This search looks for the biaxial strain in the (0001) plane at which the minimum direct gap of Mo2TeSeS2 (P3m1) comes to 2.35 eV, within 0.01 eV, using PBE0 in PySCF. All calculations use structures relaxed beforehand with rVV10. Only the settings -0.5, 0, +0.5 and +1 % are available for runs.

A first run at 0 % returns 2.28 eV.

To find the direction after a result below the target, we run at −0.5 % and obtain 2.35 eV.

That is within the tolerance, which ends the search after two runs.